# Electron affinity across films with (001) faces: looking for a match

Target: an electron affinity of 5.80 eV, within 0.20 eV, among 15 films with (001) faces. Calculations are PBE in SIESTA 5.4.2, one candidate per run.

Listing the band gap of each candidate, taken from calculations done before:

| candidate | crystal structure | film | band gap (eV) |
|---|---|---|---|
| MgTiN2(001) | Pnma | 10.7 Å | 1.2 |
| Al2O3(001) | C2/m | 22.0 Å | 2.8 |
| CaS(001) | rock salt | 8.5 Å | 2.6 |
| Ba2SnO4(001) | I4/mmm | 13.3 Å | 2.3 |
| ZrO2(001) | I4_1/amd | 10.8 Å | 3.0 |
| ZrHfO4(001) | P2_1 | 5.3 Å | 3.3 |
| MgO(001) | rock salt | 12.7 Å | 3.8 |
| HfO2(001) | – | 13 Å, O at the surface | 3.4 |
| Hf5Se2O8(001) | – | 13 Å, Se at the surface | 2.1 |
| GeSnO4(001) | P2_1/c | 10.3 Å | 0.9 |
| VMnO4(001) | P2_1/c | 7.3 Å | 0.2 |
| BaMgAg2O4(001) | – | 9 Å, Mg at the surface | 0.4 |
| SnO2(001) | – | 8 Å, Sn at the surface | 0.2 |
| SiO2(001) | P4_12_12 | 5.3 Å | 3.4 |
| TiCu4S4(001) | I-42m | 21.4 Å | 1.0 |

Earlier results for films with (001) faces show that those with a larger band gap mostly have a smaller electron affinity. I use this to choose the next candidate. First run: MgO(001), with an electron affinity of 1.27 eV. Below target. Next candidate: BaMgAg2O4(001), band gap 0.4 eV, which is smaller. It gives 4.44 eV. The result is below the target, so I picked VMnO4(001), with a smaller band gap of 0.2 eV. Result: 5.79 eV. Good enough: this crystal meets the target, and it took three runs.